Among 12 crystals of space group I4mm that contain oxygen, we look for a band gap of 3.8 eV within 0.1 eV. Candidates are run one after another with r2SCAN in VASP 6.6.1. The table below lists the formation energy for each candidate, as known from earlier calculations.

| candidate | formation energy (eV/atom) |
|---|---|
| LaScCdO4 | -2.4842 |
| Ca3HfGeO7 | -3.0524 |
| LaMgScO4 | -3.2994 |
| BaCaTiO4 | -3.2713 |
| TaNbO5 | -2.8610 |
| Ba2SrCaTi4O12 | -3.4546 |
| Sr2Ca2BiSbO | -1.8446 |
| Sr3ZrHfO7 | -3.5547 |
| Ba3HfGeO7 | -3.0619 |
| ZrMoO5 | -2.6257 |
| Ca3ZrHfO7 | -3.4652 |
| Sr3HfGeO7 | -3.0997 |

The choice is guided by earlier results for crystals of space group I4mm that contain oxygen: where the formation energy is higher, the band gap is mostly smaller.

The first candidate is TaNbO5, with a band gap of 1.7 eV.

With the result too low, we turn to Sr3ZrHfO7, which has a lower formation energy (-3.5547 eV/atom). Result: 3.9 eV.

Here the search ends, since this is the crystal that was looked for.